The search ran over 11 films that contain aluminium, looking for an ionisation energy of 6.6 eV within 0.1 eV. Candidates were calculated one after another with HSE06@PBE in GPAW. We did not relax the structures in these runs. That had been done beforehand with r2SCAN.

Earlier calculations had already given us the band gap of all the candidates. They are listed here.

| candidate | crystal structure | film | band gap (eV) |
|---|---|---|---|
| AlB3P2N2(010) | Cm | 6.1 Å | 1.8 |
| Al3Ga2P5(010) | Cm | 7.7 Å | 2.1 |
| AlGa2N3(100) | Imm2 | 9.5 Å | 3.2 |
| AlGaS3(010) | Cc | 9.6 Å | 3.1 |
| MgAl2C2(10-11) | P-3m1 | 5.2 Å | 2.0 |
| AlGaSbAs(11-20) | P3m1 | 8.4 Å | 1.6 |
| AlGa2As2P(010) | Cm | 5.9 Å | 1.0 |
| AlGa2As3(010) | Cmc2_1 | 3.5 Å | 2.8 |
| InAlN2(11-20) | R3m | 6.6 Å | 2.0 |
| AlInSbP(11-20) | R3m | 10.8 Å | 1.4 |
| Al2InAs3(11-20) | P3m1 | 6.2 Å | 1.1 |

For films that contain aluminium, earlier results suggested that when the band gap was larger, the ionisation energy was mostly higher too. That steered the choice.

We picked Al3Ga2P5(010) to start with, and it came out at 6.1 eV. The value was too low. Next came AlGa2As3(010), a crystal with a larger band gap (2.8 eV), and it gave 5.9 eV. This time the rule of thumb failed. AlGa2As3(010) took us further from the target, so the band gap was not all that counted. We kept going. With the result below the target, we chose AlGa2N3(100), which had a larger band gap at 3.2 eV, and got 6.6 eV. That matched 6.6 eV, which made this the crystal we had been after.